## Selecting among films with (110) faces by electron affinity

Using PBEsol in GPAW 26.7.0, we calculate the electron affinity of 14 films with (110) faces one by one until a value of 3.5 eV, within 0.1 eV, is found. All structures used here were relaxed beforehand with r2SCAN. For each candidate, the band gap from earlier calculations is given below.

```
candidate,crystal structure,film,band gap (eV)
LiSi2N3(110),Cmc2_1,9.2 Å,3.6
MgTe(110),rock salt,8.4 Å,0.9
TiRhAs(110),half-Heusler,8.2 Å,0.2
Na2Se(110),antifluorite,4.8 Å,2.2
LiInO2(110),I4_1/amd,4.6 Å,1.0
BeSiAs2(110),I-42d,11.3 Å,0.5
ZrSeS(110),Imma,10.7 Å,0.6
CaC2(110),I4/mmm,10.8 Å,1.4
SrMgSe2(110),P4/mmm,5.9 Å,1.4
ZnSnSb2(110),I-42d,4.4 Å,0.6
BiAsSe(110),Pnma,3.5 Å,0.4
NaLuSeS(110),I4_1md,11.9 Å,2.1
MgPb2Te2Se(110),I4mm,12.6 Å,0.5
NaI(110),rock salt,11.3 Å,3.1
```

For films with (110) faces, earlier results indicate that the electron affinity is mostly smaller where the band gap is larger. This trend guides the search.

Na2Se(110) is calculated first and gives an electron affinity of 2.2 eV.

The value is too low. We therefore turn to MgTe(110), whose band gap is smaller at 0.9 eV, and obtain 4.1 eV.

Being above the target, the result calls for a larger band gap. The next candidate, CaC2(110) at 1.4 eV, gives 3.6 eV.

The search is thus complete after three runs, with this crystal as the result.